**Selection from films that contain sodium for a given ionisation energy**

Looking among 8 films that contain sodium for an ionisation energy of 6.92 eV within 0.10 eV. Ionisation energy is calculated for one candidate at a time, with HSE06@PBE in GPAW. Structures were relaxed beforehand with r2SCAN. The table gives the band gap of each candidate, taken from earlier calculations.

\begin{tabular}{lrrr}
\hline
candidate & crystal structure & film & band gap (eV) \\
\hline
NaNO2(100) & Imm2 & 7.1 Å & 4.41 \\
Na2TeO3(100) & Pma2 & 21.2 Å & 3.70 \\
NaLuS2(11-20) & R-3m & 7.7 Å & 3.67 \\
NaCl(001) & rock salt & 5.6 Å & 6.40 \\
NaBF4(001) & Cmcm & 13.8 Å & 10.07 \\
Na4SeS(101) & P4/mmm & 3.8 Å & 3.02 \\
Na2PdC2(11-20) & P-3m1 & 6.7 Å & 1.58 \\
NaS(11-20) & P6\_3/mmc & 11.2 Å & 2.29 \\
\hline
\end{tabular}

Earlier results for films that contain sodium show that those with a larger band gap mostly have a higher ionisation energy. This guides the choice.

NaBF4(001) first: 11.10 eV.

This is too high, so a crystal with a smaller band gap is taken next: NaNO2(100), whose band gap is 4.41 eV. It gives 6.85 eV.

This crystal lies within tolerance of the target, and the search is complete.